Using the unnamed code with r2SCAN, we calculate the formation energy of 10 crystals that contain hafnium, one at a time, until one reaches −0.52 eV/atom within 0.10 eV/atom.

The mean atomic mass is already known for each candidate and is listed below.

```
candidate   structure  mean atomic mass (u)
Hf2Ti3TaN6         Cm                  63.8
HfAlC2          P-6m2                  57.4
HfTa2Nb2C5       Imm2                  78.6
Zr3HfO8         Pm-3m                  48.3
Zr4HfO10         R-3m                  46.9
HfTiN2         P4/nmm                  63.6
Zr2HfTiSi8         Cm                  52.8
ZrHfNbN3         Imm2                  67.4
HfVWC2            R3m                  87.5
MgHfAl2O6          R3                  35.3
```

Earlier results for crystals that contain hafnium show that those with a higher mean atomic mass mostly have a higher formation energy, which guides our choice among them. Our first calculation, for HfTa2Nb2C5, yields −0.82 eV/atom. Since the value falls short, we try HfVWC2, whose mean atomic mass is higher at 87.5 u. It gives −0.52 eV/atom. HfVWC2 yields −0.52 eV/atom, close enough to −0.52 eV/atom. In all, two runs were needed.